Sought here is the biaxial strain in its plane at which PdPtS4 (single layer) attains a mean nearest-neighbour distance of 2.3812 Å, within 0.0020 Å, as calculated with rev-vdW-DF2 in CP2K 2026.2. Only the following settings are available for the runs: -3, -1.5, 0, +1.5 and +3 %.

A first run at +3 % results in 2.4197 Å. So far the value is too high. Since stretching a crystal usually moves its atoms apart, the next setting lies on the side that corrects this, and +1.5 % gives 2.4087 Å.

The last step went the right way but not far enough, so the next run is at 0 %, further on. It gives 2.3987 Å. According to a straight line through the last two runs, about -2.6 % should meet the target. The run at -3 %, the closest setting, gives 2.3810 Å. With this, the search is complete after four runs.